## Identification of a crystal with a target Debye temperature among crystals that contain nickel

The aim was to find which of 11 crystals that contain nickel has a Debye temperature of 304.0 K to within 8.0 K. Candidates were calculated one after another with SevenNet at the SevenNet-l3i5 level.

The following table lists the candidates together with their volume per atom, taken from earlier calculations.

| candidate | structure | volume per atom (Å³) |
|---|---|---|
| NiPd | Pmmn | 13.199 |
| NiCuAg2Sn4 | C2/m | 21.301 |
| Ni2Pd2Si3Ge | Pm | 14.050 |
| FeNi2Pt | Pmm2 | 12.464 |
| ThNiSn | half-Heusler | 23.639 |
| MnFeNi | P3m1 | 10.471 |
| AlNiRu2 | Heusler | 12.976 |
| NiPtSi | P6_3/mmc | 12.808 |
| GaNi3 | Cu3Au type | 11.433 |
| Co3NiCu4 | Pm | 11.290 |
| Ni3Sb | Cu3Au type | 12.915 |

Among crystals that contain nickel, a larger volume per atom has been found in earlier results to go mostly with a lower Debye temperature, and the selection was guided accordingly. The first candidate was FeNi2Pt, for which a Debye temperature of 349.1 K was obtained. A crystal with a larger volume per atom was required, since the result was too high. For Ni2Pd2Si3Ge, with 14.050 Å³, the calculation yielded 305.9 K. Agreement within the tolerance was thereby obtained, and the search among the crystals was ended after two runs.